### Finding the biaxial strain in the (001) plane that sets the mean nearest-neighbour distance of GaAl3N4 (Cm)

Worked exercise: using PBEsol in VASP 6.6.1, determine the biaxial strain in the (001) plane for which the mean nearest-neighbour distance of GaAl3N4 (Cm) equals 1.8932 Å to within 0.0007 Å. The settings at which a run can be made are -1, -0.5, 0, +0.5 and +1 %, and none besides.

The first run, at 0 %, gives 1.8976 Å.
As the current value is too high and stretching a crystal usually moves its atoms apart, the search moves to −0.5 %. This gives 1.8934 Å.
This meets the target of 1.8932 Å within the tolerance, and the search ends after two runs.